I want to find which of 10 crystals with the half-Heusler structure has a longitudinal speed of sound of 5.380 km/s, within 0.070 km/s. I calculate the longitudinal speed of sound for one candidate at a time with SevenNet-l3i5 in SevenNet 0.13.0.

I list the known mean atomic mass of every candidate here:

| candidate | mean atomic mass (u) |
|---|---|
| TaFeSb | 120 |
| CaMgGe | 46 |
| CuPtSb | 127 |
| AlGaCo | 52 |
| VNiAs | 62 |
| MnPtSb | 124 |
| AlCoCu | 50 |
| VRuSi | 60 |
| NbFeSb | 90 |
| PtIrSi | 138 |

Previous results for crystals with the half-Heusler structure link a higher mean atomic mass with a lower longitudinal speed of sound in most cases, and I choose the next candidate with that in mind. For AlGaCo, the first candidate, the result is 4.996 km/s. Too low. I moved to CaMgGe, whose mean atomic mass is lower (46 u), and got 5.382 km/s. This is within tolerance, so the search ends here after two runs.